We look for a crystal among 11 crystals that contain manganese whose net spin moment per atom is 0.289 μB, to within 0.050 μB. Each candidate is calculated in turn with PBE, using CP2K.

For each candidate, the mean nearest-neighbour distance is already known from previous calculations. The values are:

| candidate | mean nearest-neighbour distance (Å) |
|---|---|
| MnZnO2 (Cm) | 2.01 |
| MnGe2 (I4/mcm) | 2.58 |
| NbVMn (Imma) | 2.59 |
| MnAl3O6 (R3) | 1.89 |
| MnIrSb (half-Heusler) | 2.66 |
| MnZn5Te4Se2 (Cm) | 2.57 |
| MnAl (P4/mmm) | 2.64 |
| MnFeB8 (C2/m) | 1.77 |
| Mn4SbAs3 (P-6m2) | 2.61 |
| Ca2MnPbO6 (I4/m) | 2.06 |
| MnAuSi (half-Heusler) | 2.60 |

For crystals that contain manganese, previous results indicate that the net spin moment per atom is mostly larger where the mean nearest-neighbour distance is larger. This trend is used to choose candidates.

The first candidate is MnAl, and its net spin moment per atom comes out as 1.229 μB.

The result lies above the target. We therefore move to a smaller mean nearest-neighbour distance and calculate MnZnO2 (2.01 Å), which yields 0.000 μB.

A straight line through the last two results places the target at a mean nearest-neighbour distance of about 2.16 Å. The closest remaining candidate is Ca2MnPbO6 (2.06 Å), which gives 0.300 μB.

It matches the target of 0.289 μB within the tolerance, and the search stops after three runs.